Calculations with GFN1-xTB in tblite were run on one candidate at a time to find which of 11 crystals that contain antimony had a density of 5.25 g/cm³, within 0.08 g/cm³. Each candidate is listed below with its mean atomic mass, which was known before the search.

```
candidate     structure  mean atomic mass (u)
Al2Ga2SbAs2P       Ama2                  62.0
Al6SbAs4P            Cm                  51.2
In4SbAs3          P-43m                 100.7
In4SbP3            P3m1                  84.2
In6SbAs4P            Cm                  95.1
In6SbAs3P2         P3m1                  91.4
Ga4SbAs3          I-42m                  78.2
Al6SbAs2P3           C2                  43.9
Al2Ga2SbAs3        Fmm2                  67.5
In4SbAsP2         P-4m2                  89.7
B5SbN6              R32                  21.7
```

Earlier results for crystals that contain antimony showed that those with a higher mean atomic mass mostly had a higher density. This guided the choice of candidates. Starting with B5SbN6, the result was 3.51 g/cm³. Being too low, the value called for a crystal with a higher mean atomic mass. Ga4SbAs3, at 78.2 u, was chosen and gave 5.14 g/cm³. A straight line through the last two results put the target at a mean atomic mass of about 82.0 u. Of the remaining candidates, In4SbP3 came nearest, with 84.2 u, and it gave 4.95 g/cm³. In4SbP3 went against the expected trend, moving the result away from the target. Since mean atomic mass did not account for this alone, the search continued. To bring the value up toward the target, In6SbAs4P was taken next for its higher mean atomic mass of 95.1 u. The result was 5.50 g/cm³. The last two results, joined by a straight line, suggested a mean atomic mass of about 90.1 u. The next run was therefore for In4SbAsP2, at 89.7 u, and gave 5.20 g/cm³. The candidate In4SbAsP2 gave 5.20 g/cm³, which met the target, and the search stopped after five runs.